We want to find, among 11 crystals that contain gallium, one whose band gap is 1.217 eV to within 0.080 eV. Each candidate is calculated in turn with vdW-DF-cx in SIESTA.

For each candidate, the volume per atom is known from earlier work, and the table below summarises it.

| candidate | volume per atom (Å³) |
|---|---|
| GaAlN2 (Cm) | 11.1 |
| Cr3GaO (Pm-3m) | 11.0 |
| GaAlP2 (Cm) | 20.9 |
| AlGa2As2P (Cm) | 22.6 |
| GaIn3Sb3P (Amm2) | 31.7 |
| GaAlSb2 (Cm) | 29.7 |
| AlGaIn2O6 (Cm) | 11.8 |
| GaAlAs2 (Cm) | 23.6 |
| GaInSe2 (P-6m2) | 27.2 |
| ScGa2N3 (P3m1) | 12.6 |
| AlGa2Sb3 (I-4m2) | 29.7 |

The choice is guided by a pattern seen in earlier results for crystals that contain gallium: a larger volume per atom mostly comes with a smaller band gap.

1. The search begins with ScGa2N3, at 1.990 eV.
2. The target lies below this value. The next crystal should have a larger volume per atom, and GaAlP2, at 20.9 Å³, is chosen. Its result is 1.590 eV.
3. Because the result is too high, we choose GaAlAs2 next, whose volume per atom of 23.6 Å³ is larger. Its value is 0.913 eV.
4. Fitting a straight line through the two most recent results gives a volume per atom of about 22.4 Å³, and the nearest remaining candidate, AlGa2As2P at 22.6 Å³, yields 1.174 eV.

This crystal meets the tolerance, and the search closes after four runs.